The biaxial strain in the (001) plane at which the volume per atom of GaInAsP (Cm) reaches 24.38 Å³, within 0.09 Å³, is determined from calculations with PET-OMat-S in UPET 0.3.1. The set of settings for which runs are possible is limited to -3, -1.5, 0, +1.5 and +3 %.

At -1.5 %, a value of 24.60 Å³ is obtained. Because stretching a crystal usually gives it more volume, and the current value is too high, the search was moved to -3 %. There, 24.14 Å³ was obtained. No setting was found within the tolerance. The target, 24.38 Å³, falls between the values for the neighbouring settings -3 % and -1.5 %, of which -1.5 % comes closest with 24.60 Å³. A straight line between them gives the target at approximately -2.2 %.